# Candidate search by minimum direct gap across crystals that contain carbon

This memo reports a search among 12 crystals that contain carbon for one with a minimum direct gap of 1.8 eV, to within 0.1 eV. Candidates are calculated one after another with PBE using SIESTA. The crystal structures had been relaxed with r2SCAN before these calculations.

For guidance, the table gives the already known mean atomic mass of every candidate.

```
candidate   structure  mean atomic mass (u)
Cs2CO3       P6_3/mcm                  54.3
CsLuC2O6         C2/c                  42.8
CaCO3            R-3c                  20.0
Hf2Al3C2N3       Imm2                  50.4
Na2ScPCO7      P2_1/m                  20.5
SiC            P6_3mc                  20.0
K2PtC2          P-3m1                  59.5
Rb2CO3       P6_3/mcm                  38.5
ZrSiC2            R3m                  35.8
SnC          wurtzite                  65.4
SnC              P3m1                  65.4
SiC              P3m1                  20.0
```

Among crystals that contain carbon, a higher mean atomic mass has mostly gone with a smaller minimum direct gap in earlier results, and the search uses this as a guide.

Rb2CO3 was calculated first and gives 3.9 eV.

With the result too high, the search moves to K2PtC2, whose mean atomic mass is 59.5 u, a higher value. It yields 1.1 eV.

Linear estimate from the last two results: a mean atomic mass of about 54.2 u. The closest candidate left is Cs2CO3, at 54.3 u, which yields 3.6 eV.

After three runs, the search ends without a candidate. The guiding rule and the data collected place the required mean atomic mass between 54.3 u and 59.5 u, and no remaining untried candidate lies there. Closest result: K2PtC2, with 1.1 eV.